# Which share of Ge replaced by Si yields the wanted band gap in Ge5SnN8 (Pm)

Which share of Ge replaced by Si gives Ge5SnN8 (Pm) a band gap of 3.24 eV? A deviation of up to 0.10 eV is accepted. The band gap is calculated with HSE06@PBE in GPAW. The structures were relaxed beforehand with r2SCAN. The available settings are 0, 40, 60, 80 and 100 %. No others can be computed.

The first run, at 40 %, gives 3.67 eV. That is too high. One run does not show which way to go, so we try 60 %. This gives 4.01 eV.

Assuming a straight line through the last two runs, the target falls at about 15 %. The nearest setting, 0 %, gives 2.98 eV. No setting meets the target of 3.24 eV. The neighbouring settings 0 % and 40 % bracket it, but neither result is within the tolerance. The closer one is 0 %, with 2.98 eV. A straight line between the two results reaches 3.24 eV at about 15 %.